The task: find one of 12 crystals that contain lead whose transverse speed of sound is 1.3 km/s, within 0.1 km/s. We calculate candidates one by one with PBEsol in Quantum ESPRESSO. Each candidate comes with a known mean atomic mass, listed below.

```
candidate         structure  mean atomic mass (u)
PbZrO3     cubic perovskite                    69
BaPb3Te4              Pm-3m                   159
Cd3PbTe4              P-43m                   132
CdPtPb         half-Heusler                   172
Pb2SeS               P4/mmm                   131
SrTi2PbO6             Fm-3m                    49
Sc3PbC                Pm-3m                    71
Al2PbTe4               I422                   110
LaPdPb2              P4/mmm                   165
WMoPb2O8                I-4                    69
Ca2PbN2              I4/mmm                    63
Y3PbC                 Pm-3m                    97
```

Earlier data on crystals that contain lead show a trend. Those with a higher mean atomic mass mostly have a lower transverse speed of sound. We let this trend guide the search.

First we calculate SrTi2PbO6. We get 4.0 km/s. The result lies above the target. The next candidate needs a higher mean atomic mass. We take LaPdPb2 (165 u) and get 1.6 km/s. This is too high. So we pick a crystal with a higher mean atomic mass: CdPtPb, with 172 u. It gives 1.3 km/s. This crystal meets the target. No further calculation is needed.